We search for the pressure that brings the lattice parameter a of Hf2TiMoSi4 (Pmmm) to 3.6845 Å, with a tolerance of 0.0030 Å. Each run uses PBE in Quantum ESPRESSO. The choice of settings is limited to 0, 3, 6 and 9 GPa.

We start at 0 GPa and obtain 3.7010 Å. It is known that pressure usually shortens the lattice parameters. The value so far is too high, so the next run uses 3 GPa, with a result of 3.6835 Å. This falls within the tolerance. The search is complete after two runs. Between the runs, the value of 3.6845 Å itself is reached at roughly 2.83 GPa.